We screen 10 crystals of three elements for a Debye temperature of 350.83 K, allowing 10.00 K, with sequential PET-OMAD-S calculations in UPET. The candidates and their known mean atomic mass are as follows.

```
candidate                  mean atomic mass (u)
In8AsP7 (Cm)                              75.64
Ca2MgTe3 (P-3m1)                          81.21
TiNbSi2 (Cmmm)                            49.24
HfPbO3 (cubic perovskite)                 86.74
AlNiCu (P3m1)                             49.74
Al3Sb2P (I-4m2)                           59.24
TiNbH4 (P4/mmm)                           24.13
Zn3CdS4 (Cm)                              54.60
AlInBi2 (R-3m)                           139.94
Cd3HgTe4 (P-4m2)                         131.03
```

The choice of candidates follows a trend seen in earlier results for crystals of three elements. In these, a higher mean atomic mass usually comes with a lower Debye temperature.

1. For Cd3HgTe4, the first candidate, the calculation gives 144.70 K.
2. Since the result is too low, the next candidate has a lower mean atomic mass. Zn3CdS4 (54.60 u) gives 307.27 K.
3. From a straight line through the two most recent results, the target corresponds to a mean atomic mass of about 34.12 u. The closest remaining crystal is TiNbH4 (24.13 u), with a result of 353.94 K.

TiNbH4 gives 353.94 K, within the tolerance, so the search stops here after three runs.